The aim is to find the biaxial strain in the (0001) plane at which MnNi6O8 (R-3m) has a density of 6.15 g/cm³, within 0.01 g/cm³. Method: PBE in VASP. The available settings are -0.5, 0, +0.5 and +1 %, and no others can be run.

Starting at 0 % gives 6.12 g/cm³. So far the result is too low. Because stretching a crystal usually lowers its density, the search moves to −0.5 %, which gives 6.15 g/cm³. That result is close enough to 6.15 g/cm³. The search stops after two runs.